A target formation energy among crystals that contain titanium

I wanted one of 14 crystals that contain titanium with a formation energy of 0.1824 eV/atom, within 0.0400 eV/atom. The candidates were calculated one by one with PET-OMat-S in UPET.

These are the mean nearest-neighbour distance values from earlier calculations, one per candidate:

```
candidate              mean nearest-neighbour distance (Å)
HfTiSi (half-Heusler)                                 2.72
TiNb (R-3m)                                           2.94
Ti2TaVSi4 (Pmm2)                                      2.57
TiPtSi2 (Pmc2_1)                                      2.50
TiCdCu2Te4 (I-42m)                                    2.64
Ti3CrN4 (P-6m2)                                       2.10
Ti8Mn4Be3Os (Pm-3m)                                   2.58
TiNb3C2 (Cm)                                          2.17
Ti2Ni (I4/mcm)                                        2.53
ZrTiNi2Si4 (Pm)                                       2.45
TiRe2Mo (Heusler)                                     2.71
TiNbS4 (I4_1/a)                                       2.36
TiAlInP3 (P3m1)                                       2.43
TiCrWN3 (P3m1)                                        2.09
```

Among crystals that contain titanium, the earlier data show mean nearest-neighbour distance and formation energy mostly rising together: a larger mean nearest-neighbour distance usually means a higher formation energy. The choice of candidates follows that. First up: Ti2TaVSi4, with a formation energy of −0.3824 eV/atom. Since the result is below the target, I picked a crystal with a larger mean nearest-neighbour distance, TiNb with 2.94 Å, and got 0.1582 eV/atom. TiNb comes out at 0.1582 eV/atom, which is close enough to 0.1824 eV/atom. The search took two runs.